The task here is to find the biaxial strain in the (001) plane at which the volume per atom of SnSiO4 (Cmmm) comes to 9.83 Å³, within 0.02 Å³. We answer it by calculation with PET-OMat-S in UPET. For this question the available settings are -3, -2, -1 and 0 %, and the answer must be drawn from among them.

A first calculation at 0 % yields 10.22 Å³.

The value so far is too high. Since stretching a crystal usually gives it more volume, the next setting lies on the side that corrects this, and it is -1 %. It gives 10.08 Å³.

Drawing a straight line through the last two results, we expect the target at about -2.8 %. The closest setting we can use is -3 %. It gives 9.83 Å³.

With this result inside the tolerance, the search is complete. It took three runs.